### Finding the pressure that gives Sb (bcc) a desired lattice parameter a

This section seeks the pressure at which Sb (bcc) attains a lattice parameter a of 3.667 Å, to within 0.003 Å, using PBEsol+SOC as implemented in Quantum ESPRESSO 7.5. Calculations are available only at 0, 1, 2 and 4 GPa, so the answer can be given only in terms of these settings.

Starting at 1 GPa, the first run returns 3.714 Å. The value obtained so far is too high, and since pressure usually shortens the lattice parameters, the next run was placed at 4 GPa, which gave 3.669 Å. This falls within the tolerance around the target of 3.667 Å, so the search closes after two runs.